Finding the pressure that gives Ba3TiO5 (I4/mcm) a chosen volume per atom

This section searches for the pressure that gives Ba3TiO5 (I4/mcm) a volume per atom of 17.857 Å³, within 0.200 Å³, using PBE in VASP 6.6.1. Calculations are available only at the following settings: 0, 4, 8 and 16 GPa.

We start at 0 GPa and obtain 18.343 Å³. The current value is too high. Since pressure lowers the volume per atom, the next setting has to lie on the side that corrects this, which is 4 GPa. It gives 17.389 Å³. The target of 17.857 Å³ lies between the results for 0 GPa and 4 GPa, which are neighbouring settings, but neither result is within the tolerance. The closer of the two is 4 GPa, with 17.389 Å³. A straight line between the two results reaches the target at about 2.0 GPa.